Among 10 films that contain tin, a crystal with an ionisation energy of 9.9 eV, within 0.2 eV, was sought. Candidates were calculated one after another using HSE06 in VASP. These calculations started from structures that had already been relaxed with PBE. For each candidate, band gap was available from earlier calculations and is shown here.

```
candidate,crystal structure,film,band gap (eV)
Si3Ge2Sn(100),Imm2,"8.1 Å, H-capped",1.57
SnO2(100),rutile,7.2 Å,2.86
Ca2Zn3SnSb4(10-11),–,"14 Å, Sn at the surface",0.93
Si3Sn(11-20),P3m1,"12.2 Å, H-capped",1.44
Mg2Sn2As3P(11-20),–,"9 Å, P at the surface",1.16
Si3SnC4(11-20),P3m1,8.1 Å,0.95
SnSe(001),rock salt,12.1 Å,0.85
Rb2SnF6(11-20),P-3m1,9.3 Å,7.09
SnPbSe2(100),P4/nmm,6.5 Å,0.87
Si2Sn(11-20),P-3m1,"8.3 Å, H-capped",1.86
```

Candidates were picked using a trend seen in earlier results for films that contain tin, where those with a larger band gap mostly showed a higher ionisation energy. The search began with SnPbSe2(100), whose ionisation energy came out as 4.7 eV. The value was too low. The search moved to a larger band gap with Rb2SnF6(11-20) (7.09 eV), which gave 9.9 eV. This crystal was accepted as the one sought, which ended the search.